Calculations with r2SCAN in VASP are used to search 16 crystals of space group I4/mmm for one with a volume per atom of 13.486 Å³, within 0.700 Å³. Only one candidate is calculated at a time.

The following table gives the known mean atomic mass of every candidate.

| candidate | mean atomic mass (u) |
|---|---|
| LaSi2 | 65 |
| CdPb2SeS2 | 112 |
| Li2La2Si3O10 | 32 |
| Cr2In | 73 |
| K2AgF4 | 37 |
| YScAl2As4 | 61 |
| Ca2HfSe4 | 82 |
| LuNi2Ge2 | 88 |
| TaNb3C2N2 | 64 |
| SrMnSn2 | 95 |
| Co4Pt5 | 135 |
| Ca2HgH6 | 32 |
| Ba2GaFeO4F2 | 50 |
| HfTi6N7 | 40 |
| InAu2 | 170 |
| Hf2Mo | 151 |

Earlier results for crystals of space group I4/mmm show that those with a higher mean atomic mass mostly have a larger volume per atom. This is used to guide the choice of the next candidate. YScAl2As4 is calculated first. The result is 21.014 Å³. The value lies above the target. A candidate with a lower mean atomic mass is therefore needed, and Li2La2Si3O10, with 32 u, is calculated, giving 10.345 Å³. The linear estimate from the last two results is a mean atomic mass of about 41 u. Since HfTi6N7, at 40 u, is the closest candidate remaining, it is calculated next, giving 9.879 Å³. The rule of thumb is not followed by HfTi6N7, whose result lies further from the target. Factors other than the mean atomic mass must therefore play a part, and the search is continued. Since the result falls short of the target, the next candidate should have a higher mean atomic mass. Ba2GaFeO4F2 is chosen (50 u), and 13.102 Å³ is obtained. The crystal sought has thus been found, after four runs.